Which of 15 crystals of space group Pmmm has a Fermi velocity of 3.42 ×10⁵ m/s, within 0.10 ×10⁵ m/s? I calculate the Fermi velocity with PBE in GPAW, one candidate at a time. Earlier calculations give the volume per atom for each candidate, as listed here.

| candidate | volume per atom (Å³) |
|---|---|
| ZrTaGe2 | 18.088 |
| CoNiPt2 | 13.464 |
| TiZnNi2 | 12.894 |
| AlInBi2 | 28.432 |
| NiIrW2 | 14.344 |
| CaCuSeO | 19.043 |
| Ni3Pt | 12.232 |
| MnPdPtRu | 14.424 |
| HfNi2W | 14.562 |
| CaCuSO | 16.825 |
| Fe2PdPt | 13.985 |
| TiAlCoNi | 12.635 |
| MnCoNiPd | 12.700 |
| CoCuPt2 | 13.735 |
| CaCuTeO | 23.151 |

Earlier results for crystals of space group Pmmm show that those with a larger volume per atom mostly have a higher Fermi velocity. I use this to choose the next candidate.

I begin the search with CaCuSeO and obtain 5.01 ×10⁵ m/s. This is too high, so I take a crystal with a smaller volume per atom next: HfNi2W, whose volume per atom is 14.562 Å³. It gives 3.47 ×10⁵ m/s. That fits 3.42 ×10⁵ m/s within the tolerance, and the search ends after two runs.